Finding the thickness of a film with (110) faces that gives TaVC2 (P4/mmm) a set work function

We sought the thickness of a film with (110) faces at which the work function of TaVC2 (P4/mmm) reached 3.83 eV to within 0.01 eV, using PBE calculations in the unnamed plane-wave code. Runs were possible only at 4.4, 6.5, 8.7 and 10.9 Å.

A first run at 6.5 Å gave 3.76 eV.

The result fell short of the target. To find the direction, a second run followed at 4.4 Å, which gave 3.54 eV.

The last step went the wrong way, so the next run was at 10.9 Å, on the other side. It gave 3.86 eV.

The target lay between the results at 6.5 Å and 10.9 Å, so the next run was at 8.7 Å, between them. It gave 3.83 eV.

This was within the tolerance, and the search ended after four runs.

The following table records each run in the sequence in which it was performed.

```
thickness (Å)  work function (eV)
6.5                          3.76
4.4                          3.54
10.9                         3.86
8.7                          3.83
```